Candidates for a given band gap among crystals that contain silicon

It is to be found which of 12 crystals that contain silicon reaches a band gap of 4.4 eV to within 0.3 eV. For this, r2SCAN+SOC calculations in VASP are run on one candidate at a time. Relaxation of the crystal structures was carried out earlier with PBEsol. For all candidates, the mean atomic mass is known in advance. The values are given in the following table.

```
candidate,mean atomic mass (u)
Si3Ge4Sn (P-43m),61.7
SiO2 (I-42d),20.0
CuSiO3 (R3c),27.9
ZnSiO3 (R3c),28.3
Si3Sn7 (Imm2),91.5
VSiO2 (R-3m),27.8
SiGe5 (P3m1),65.2
Si2Sn (I4/mmm),58.3
SnSiO3 (R3m),39.0
CdSiO3 (R-3c),37.7
SiO2 (I4_1/amd),20.0
SiGe (zinc blende),50.4
```

Earlier results for crystals that contain silicon show that those with a higher mean atomic mass mostly have a smaller band gap. This trend is used to guide the choice of candidates.

A first calculation was made for Si3Sn7, giving 0.0 eV.

Since the result was too low, Si2Sn was chosen next for its lower mean atomic mass of 58.3 u. A value of 0.0 eV was obtained.

The value is too low. The search moves to a lower mean atomic mass. For SiO2 (I-42d), with 20.0 u, the result is 6.4 eV.

Drawing a straight line through the last two results gives a mean atomic mass of about 32.0 u for the target. Among those left, ZnSiO3 (28.3 u) is nearest, and it yielded 4.5 eV.

The target of 4.4 eV is met by this crystal, so the search is ended here.